Matching a target band gap within a set of films that contain lutetium

Which of 13 films that contain lutetium has a band gap of 3.591 eV, within 0.100 eV? We calculate the band gap with PBE in VASP, one candidate at a time.

The table below lists the mean nearest-neighbour distance for each candidate, taken from earlier calculations.

\begin{tabular}{lrrr}
\hline
candidate & crystal structure & film & mean nearest-neighbour distance (Å) \\
\hline
LuY2Ni3Sb3(11-20) & P3m1 & 4.5 Å & 2.5437 \\
Na2LaLuS4(010) & C2/m & 10.1 Å & 2.7127 \\
LaLuS3(100) & P2\_1/m & 6.9 Å & 2.6401 \\
LuNbO4(001) & P2\_1 & 5.3 Å & 2.0149 \\
LuAlO3(11-20) & R3c & 7.9 Å & 1.9095 \\
Lu2Ga3In3(111) & – & 10 Å, In at the surface & 2.9381 \\
NaLuO2(001) & I4\_1/amd & 7.5 Å & 2.1994 \\
Lu2BiSb(001) & – & 12 Å, Sb at the surface & 3.0497 \\
LuScBiSb(11-20) & R3m & 8.6 Å & 2.9331 \\
CsRbLu2Se4(010) & C2/m & 8.4 Å & 2.9148 \\
LuAuSn(110) & half-Heusler & 7.1 Å & 2.8696 \\
LuAu(110) & CsCl type & 10.0 Å & 2.9665 \\
LaLuO3(010) & P2\_1/m & 3.8 Å & 2.1447 \\
\hline
\end{tabular}

To choose the next candidate, we use a trend seen in earlier results for films that contain lutetium: those with a larger mean nearest-neighbour distance mostly have a smaller band gap. Our first run is for LaLuO3(010), which gives 3.145 eV. Too low. Next is LuNbO4(001), whose mean nearest-neighbour distance is smaller, at 2.0149 Å. Its result is 2.356 eV. The result for LuNbO4(001) moved away from the target, against the rule of thumb. So the mean nearest-neighbour distance is not all that counts. We continue the search. Since we are below the target, we move to a smaller mean nearest-neighbour distance and try LuAlO3(11-20), with a mean nearest-neighbour distance of 1.9095 Å. This gives 3.601 eV. That is close enough to the target of 3.591 eV, so the search ends with this crystal after three runs.